## Progress report: biaxial strain in the (0001) plane and the mean nearest-neighbour distance of Ga2TeSe (P3m1)

I am looking for the biaxial strain in the (0001) plane at which the mean nearest-neighbour distance of Ga2TeSe (P3m1) comes to 2.519 Å (within 0.001 Å), using PBE+D3(BJ) in ABINIT. I have set up calculations at -0.8, 0, +0.8 and +1.6 % only. Settings between these values are not possible.

My first calculation was at −0.8 %. The result is 2.507 Å. The value so far was too low. Since stretching a crystal usually moves its atoms apart, I moved to 0 %, on the side this points to, and obtained 2.513 Å. Fitting a line to the last two runs puts the target at about +0.80 %, so I went to +0.8 % as the nearest setting. It gives 2.518 Å. This result lies within the tolerance, and I ended the search at this point.